# Search over biaxial strain in its plane for a wanted mean nearest-neighbour distance in Nb2SeS3 (single layer)

At which biaxial strain in its plane does the mean nearest-neighbour distance of Nb2SeS3 (single layer) reach 2.55 Å, within 0.01 Å? Answered by PBE calculations in CP2K 2026.2. Runs are possible only at 0, +1.2, +2.4 and +4.8 %.

Run 1, at +1.2 %, gives 2.52 Å.

Because stretching a crystal usually moves its atoms apart and the current value is too low, +4.8 % is tried next. It gives 2.55 Å. This lies within tolerance. No further runs are needed.